# Controlling the mean nearest-neighbour distance of ZnHgSeS (P3m1) through the thickness of a film with (11-20) faces

Which thickness of a film with (11-20) faces brings the mean nearest-neighbour distance of ZnHgSeS (P3m1) to 2.391 Å, within 0.003 Å, was established by successive PBEsol calculations with the unnamed plane-wave code. Only the settings 4, 6.1, 8.1 and 10.1 Å can be examined, as the runs are restricted to these values.

The search begins at 4 Å, where the value is 2.347 Å. With the first run placed at one end of the range of settings and its result too low, the remaining candidates all lay on one side, and the following run, at 6.1 Å, gave 2.382 Å. The previous step fell short of the target, so the setting was taken further, to 10.1 Å, where the value is 2.400 Å. The results at 6.1 Å and 10.1 Å bracket the target. A run at 8.1 Å, which lies between them, gives 2.391 Å. This lies within the tolerance, and the search ended there.